This search concerns RbKNb2O6 (P4/mmm): which strain along [001] under uniaxial stress brings its transverse strain to 0.294 %, within 0.030 %? Each run is a calculation with r2SCAN in VASP 6.6.1. Only the settings -1.6, -0.8, +0.8 and +1.6 % are available for runs.

At +0.8 %, the first calculation yields -0.134 %. The value obtained is too low. Physically, a crystal that is stretched in one direction usually shrinks across it. The search accordingly proceeds to -0.8 %, with a result of 0.138 %. The last two runs, joined by a straight line, point to about -1.72 %. At -1.6 %, the nearest setting available, the result is 0.280 %. This agrees with the target of 0.294 % within the tolerance. The search stops.